Searching crystals that contain gallium for a given bulk modulus

Consider 11 crystals that contain gallium. Using PET-MAD-S 1.6 in UPET, we calculate the bulk modulus candidate by candidate until one reaches 64.5 GPa within 2.0 GPa.

The table below lists, for each candidate, the mean nearest-neighbour distance obtained in earlier calculations.

| candidate | structure | mean nearest-neighbour distance (Å) |
|---|---|---|
| AlGa4As3N2 | R3m | 2.16 |
| SrGa2 | P6/mmm | 2.80 |
| AlGaSbN | Pmm2 | 2.13 |
| Al5Ga3Sb4As4 | Cm | 2.52 |
| AlGa4As4N | R3m | 2.29 |
| GaPd3Pb2 | R-3m | 2.75 |
| Ga4P3N | R3m | 2.20 |
| Al2Ga2SbP3 | Amm2 | 2.41 |
| Ga3In2As2N3 | C2 | 2.11 |
| AlGaIn4P6 | Cm | 2.47 |
| GaAs | wurtzite | 2.46 |

Earlier results for crystals that contain gallium show that mean nearest-neighbour distance and bulk modulus mostly move in opposite directions, so that a larger mean nearest-neighbour distance tends to go with a smaller value of bulk modulus. We use this to guide the choice among the candidates.

We start with AlGa4As3N2, for which the calculation gives 95.0 GPa. This is too high, so we turn to a crystal with a larger mean nearest-neighbour distance: Al5Ga3Sb4As4, whose mean nearest-neighbour distance is 2.52 Å. It gives 58.2 GPa. Joining the last two results by a straight line, we expect the target near a mean nearest-neighbour distance of 2.46 Å. The closest remaining candidate is GaAs, at 2.46 Å, which yields 63.5 GPa. We have therefore found the crystal we were looking for, after three runs in total.